The aim is to find, among 9 crystals of space group R-3m, a crystal whose longitudinal speed of sound is 5.3 km/s to within 0.1 km/s. Candidates were calculated one after another using PET-OMat-S in UPET.

The table below lists the mean atomic mass of each candidate, which is already known.

| candidate | mean atomic mass (u) |
|---|---|
| NiIr3Si8 | 71.7 |
| Ti3NbN4 | 36.6 |
| Ti2VMn4W | 68.8 |
| Zr2Hf2NbN5 | 70.2 |
| CoIrSi4 | 60.6 |
| MnNi2Pt | 91.9 |
| Co2Ni3O5 | 37.4 |
| NiRu3Si8 | 48.9 |
| FeCoPt2 | 126.2 |

Among crystals of space group R-3m, a higher mean atomic mass has in earlier results mostly gone together with a lower longitudinal speed of sound, and the search makes use of this. The value obtained for Ti2VMn4W, the starting candidate, is 6.1 km/s. The value lies above the target. NiIr3Si8, whose mean atomic mass is higher at 71.7 u, is therefore calculated next and gives 5.2 km/s. The result for NiIr3Si8, 5.2 km/s, lies within the tolerance, which ends the search after two runs.